Question: which of 14 crystals that contain tantalum has a density of states near the Fermi level of 1.23 states/eV per atom, within 0.03 states/eV per atom? The density of states near the Fermi level is calculated for one candidate at a time, with PBE in GPAW 26.7.0. From previous calculations, the mean nearest-neighbour distance of each candidate is listed below.

```json
[
  {"candidate": "TaRu", "structure": "P4/mmm", "mean nearest-neighbour distance (Å)": 2.757},
  {"candidate": "TaNbAsP", "structure": "Cm", "mean nearest-neighbour distance (Å)": 2.558},
  {"candidate": "Ta3NbP4", "structure": "Pmmm", "mean nearest-neighbour distance (Å)": 2.515},
  {"candidate": "TaNbN2", "structure": "P3m1", "mean nearest-neighbour distance (Å)": 1.981},
  {"candidate": "Ti2TaMoSi4", "structure": "Pmm2", "mean nearest-neighbour distance (Å)": 2.623},
  {"candidate": "HfTa3Si4", "structure": "Pmm2", "mean nearest-neighbour distance (Å)": 2.675},
  {"candidate": "TaNbVC3", "structure": "P3m1", "mean nearest-neighbour distance (Å)": 2.176},
  {"candidate": "ScTaC2", "structure": "P6_3/mmc", "mean nearest-neighbour distance (Å)": 2.254},
  {"candidate": "TaMoCN", "structure": "Pmm2", "mean nearest-neighbour distance (Å)": 2.201},
  {"candidate": "ZrTaC", "structure": "P3m1", "mean nearest-neighbour distance (Å)": 2.234},
  {"candidate": "TaNi3", "structure": "Pmmn", "mean nearest-neighbour distance (Å)": 2.536},
  {"candidate": "TiTaW2", "structure": "P4/mmm", "mean nearest-neighbour distance (Å)": 2.784},
  {"candidate": "TaNbC", "structure": "P3m1", "mean nearest-neighbour distance (Å)": 2.196},
  {"candidate": "HfTaC2", "structure": "P4/nmm", "mean nearest-neighbour distance (Å)": 2.240}
]
```

Guide for the choice: in earlier results for crystals that contain tantalum, mean nearest-neighbour distance and density of states near the Fermi level mostly rise together.

Beginning with TaNbAsP gives 0.16 states/eV per atom. The result is below target. Next comes TiTaW2, whose mean nearest-neighbour distance is larger at 2.784 Å, and it gives 1.24 states/eV per atom. This crystal fits the target, and the search ends after two runs.